### Minimum direct gap of CrF6 (R-3) as a function of pressure

This record follows a search for the pressure that brings the minimum direct gap of CrF6 (R-3) to 1.954 eV, within 0.007 eV. All runs used mBEEF in VASP. The atomic positions and cell shapes were taken from a prior relaxation with r2SCAN+rVV10. Calculations are available only at the following settings: 0, 2, 4 and 6 GPa.

At 0 GPa, the first run gives 1.985 eV.
The first run was made at an extreme setting, and the result was above the target. Only one side of the range is left to try. With 4 GPa the value is 1.889 eV.
Drawing a straight line through the last two results, we expect the target at about 1.3 GPa. The run at 2 GPa, the nearest setting we can use, gives 1.955 eV.
That is close enough to the target of 1.954 eV, and the search ends after three runs.

The table below lists every run described above, in the order in which it was made.

| pressure (GPa) | minimum direct gap (eV) |
|---|---|
| 0 | 1.985 |
| 4 | 1.889 |
| 2 | 1.955 |